At which biaxial strain in its plane does the maximum atomic spin moment of Mn2AsPS6 (single layer) equal 4.03 μB, within 0.01 μB? Calculations with r2SCAN in GPAW settle it. The search is limited to 0, +1.5, +3 and +6 %. Runs cannot be made at any other setting.

The search starts at +1.5 %. The result is 3.95 μB. That is too low. The direction is not yet known. A second run goes at +3 %. It gives 3.97 μB. A linear estimate from the last two runs points to about +7.5 %. The closest setting that can be used is +6 %. The result there is 4.03 μB. The result meets the target of 4.03 μB within the tolerance. The search stops after three runs.